## Target minimum direct gap for InAlN2 (R-3m): search over the strain along [0001] under uniaxial stress

It is to be determined at which strain along [0001] under uniaxial stress a minimum direct gap of 2.488 eV ± 0.020 eV is obtained for InAlN2 (R-3m). SCAN calculations are run in VASP 6.6.1 for this. Runs may be carried out at 0, +0.75, +1.5 and +2.25 %, and at no other settings.

First, 0 % is tried. This gives 2.850 eV.
Too high a value was returned by the first run, made at an extreme setting. This left settings on a single side, of which +1.5 % was taken next. It gave 2.613 eV.
From a straight line through the last two results, the target is expected near +2.29 %. The run is made at +2.25 % and gives 2.488 eV.
The target of 2.488 eV is reached within the tolerance. No further settings were tried.

The runs described in this section are listed below in chronological order.

| strain (%) | minimum direct gap (eV) |
|---|---|
| 0 | 2.850 |
| 1.5 | 2.613 |
| 2.25 | 2.488 |